**Screening crystals of three elements for a given density**

We search 12 crystals of three elements for a density of 4.5 g/cm³, allowing 0.4 g/cm³. The density of each candidate is computed separately with SevenNet-0 in SevenNet 0.13.0.

The mean atomic masses of the candidates, known in advance, are:

\begin{tabular}{lrr}
\hline
candidate & structure & mean atomic mass (u) \\
\hline
Al3InP4 & P-43m & 40 \\
TiAlO3 & P6\_3/mmc & 25 \\
CaSO4 & Pmn2\_1 & 23 \\
Ta3Nb2N5 & P-6m2 & 80 \\
Pt4Si3Ge3 & Pm & 108 \\
Mg2ZnO3 & Immm & 27 \\
TiTaC2 & P4/mmm & 63 \\
TiHgN2 & P3m1 & 69 \\
InNiAu2 & I-4m2 & 142 \\
YNbO4 & Imm2 & 41 \\
PtGeF6 & R-3m & 48 \\
LaCrO3 & R-3c & 48 \\
\hline
\end{tabular}

In earlier results for crystals of three elements, the mean atomic mass and the density mostly rose together, with a higher mean atomic mass matching a higher density. This informs which candidate comes next.

The first candidate is LaCrO3, and its density comes out as 6.5 g/cm³.

To bring the value down, the next candidate has a lower mean atomic mass. This is Mg2ZnO3 at 27 u, giving 4.6 g/cm³.

The result is close enough to 4.5 g/cm³, and this crystal completes the search.